# A target shear modulus among crystals that contain lithium

The task: find, among 11 crystals that contain lithium, a crystal whose shear modulus is 89.33 GPa within 2.00 GPa. We run PBEsol in the unnamed plane-wave code, one candidate at a time.

We already have the formation energy for all candidates from earlier calculations. Here they are.

\begin{tabular}{lr}
\hline
candidate & formation energy (eV/atom) \\
\hline
Li2CdGeO4 (Pmn2\_1) & -1.8084 \\
LiTaO3 (R3c) & -2.7639 \\
LiAu5 (F-43m) & -0.0954 \\
NaLi3PbO4 (P-1) & -1.5614 \\
Ba2SrCaLi4Bi4 (C2/m) & -0.8694 \\
Li2Ga2SeS3 (C2) & -1.0074 \\
Sr6Li2SbAsO12 (R-3) & -2.4540 \\
LiAl2AgS4 (I-4) & -1.0346 \\
Li2YSbTe2Se2 (P2/m) & -0.9804 \\
LiTa2AgTe6 (C2/m) & -0.3597 \\
Li4TaNbVBiO12 (R3) & -2.2239 \\
\hline
\end{tabular}

Among crystals that contain lithium, a higher formation energy has mostly gone with a lower shear modulus in earlier results. That guides which candidate we try. For LiAl2AgS4, the first candidate, the shear modulus is 21.99 GPa. Below the target, so a lower formation energy is next: LiTaO3 with -2.7639 eV/atom. Result: 88.74 GPa. That is close enough to 89.33 GPa. This crystal is the answer, and the search took two runs.